Search among crystals that contain gallium for a set minimum direct gap

Target: a minimum direct gap of 5.91 eV, within 0.09 eV, for one of 9 crystals that contain gallium. Calculations are done one at a time with DD-r2SCANH in VASP. Relaxation of the structures was done separately, with HSE06, before the runs listed here. Listed below is the mean atomic mass of every candidate, known in advance.

| candidate | structure | mean atomic mass (u) |
|---|---|---|
| GaBiTeO6 | P312 | 55.8 |
| LiGaO2 | R-3m | 27.2 |
| GaBiSO6 | P312 | 45.2 |
| GaAgO2 | R-3m | 52.4 |
| AgGaS2 | I-42d | 60.4 |
| GaBiSeO6 | P312 | 50.4 |
| NaGaO2 | R-3m | 31.2 |
| GaWBiO6 | P312 | 62.1 |
| TaNb3Ga4O16 | C2 | 41.4 |

For crystals that contain gallium, earlier results link a higher mean atomic mass with a smaller minimum direct gap in most cases. Candidates are picked with this in mind.

Beginning with GaBiSeO6 gives 3.66 eV. The result lies below the target. The next candidate therefore has a lower mean atomic mass: LiGaO2, at 27.2 u, which gives 5.90 eV. That matches. Search done after two runs.